The strain along [100] under uniaxial stress at which Sr2HfMnO6 (P4/mmm) reaches a desired volume per atom

We look for the strain along [100] under uniaxial stress that brings the volume per atom of Sr2HfMnO6 (P4/mmm) to 12.770 Å³, within 0.020 Å³, using PBEsol calculations in VASP. We can compute the crystal only at 0, +1.5, +3 and +4.5 %.

The search opens at 0 % with a result of 12.400 Å³. The value so far is too low. Since stretching a crystal usually gives it more volume, the next run moves to +1.5 %, which gives 12.518 Å³. Drawing a straight line through the two latest points puts the target near +4.7 %. At +4.5 %, the nearest setting we can use, the value is 12.757 Å³. The value falls inside the tolerance around the target, which ends the search after three runs.